The task is to find, among 9 crystals that contain tellurium, a crystal with an effective electron mass of 0.06 mₑ, give or take 0.01 mₑ. Calculations with PBE, carried out in GPAW, are made for one candidate after another.

The band gap of every candidate is already known from earlier calculations, as the following table shows.

| candidate | structure | band gap (eV) |
|---|---|---|
| K6ZnTe4 | P6_3mc | 1.6 |
| RbLiCu2Te2 | P-3m1 | 0.7 |
| Rb2Te | antifluorite | 1.9 |
| Na2Bi2Te3Se | Imm2 | 0.4 |
| RbInTe2 | I4/mcm | 1.1 |
| Na2SnTeO6 | R-3 | 1.2 |
| ZnCd3Te2SeS | Cm | 0.5 |
| ZnSnTeSe | R3m | 0.4 |
| MgZn2CdTe4 | Cm | 1.1 |

In earlier results for crystals that contain tellurium, a larger band gap has mostly been accompanied by a larger effective electron mass. We use this trend to decide which of the candidates to examine.

For the first candidate, RbLiCu2Te2, the effective electron mass is found to be 0.13 mₑ.

Because the last value is too high, the next candidate should have a smaller band gap. ZnCd3Te2SeS, at 0.5 eV, is chosen and yields 0.06 mₑ.

With that, the search is over, since this crystal matches the target within the tolerance after two runs.